I search for the share of P replaced by Sb that brings the density of GaP (wurtzite) to 5.1 g/cm³ ± 0.1 g/cm³, calculating with PBEsol in VASP 6.6.1. Runs are available at 0, 25, 50, 87.5 and 100 % and at no other settings.

The first run, at 0 %, gives 4.2 g/cm³. My first run used the setting at one end of the range, and its result came out too low. That leaves only settings on one side, so I ran 25 % next, which gives 4.7 g/cm³. The linear estimate from the last two runs is about 45 %. I run the closest setting, 50 %, and get 5.1 g/cm³. This meets the target within the tolerance, which ends the search after three runs.